Aim: find the pressure at which the mean nearest-neighbour distance of BaZr2PbO6 (P4/mmm) reaches 2.245 Å, within 0.002 Å. Calculations with SevenNet-0+D3(BJ) in SevenNet answer this. The available settings are 0, 3, 6 and 9 GPa. No other setting can be run.

At 0 GPa, the first run gives 2.273 Å.

The value so far is too high. Since pressure usually brings the atoms closer together, the next setting is 6 GPa. It gives 2.246 Å. The target 2.245 Å is met within the tolerance. The search ends here.